Using PET-OMat-S in UPET, we search for the biaxial strain in the (0001) plane at which the volume per atom of Si3N4 (P31c) lies within 0.01 Å³ of 10.91 Å³. Only the settings 0, +0.5, +1 and +1.5 % are open to calculation, so the search proceeds over this list alone.

At 0 %, the starting point, the result is 10.67 Å³. So far the value is too low. Since stretching a crystal usually gives it more volume, the next setting should lie on the side that corrects this, and we therefore try +0.5 %, which gives 10.74 Å³.

A straight line through the last two runs reaches the target at about +1.71 %. The nearest available setting is +1.5 %, and it gives 10.91 Å³. This is within the tolerance of the target, so the search ends here.

To close the exercise, the table below summarizes each run in the sequence in which it was made.

```
strain (%),volume per atom (Å³)
0,10.67
0.5,10.74
1.5,10.91
```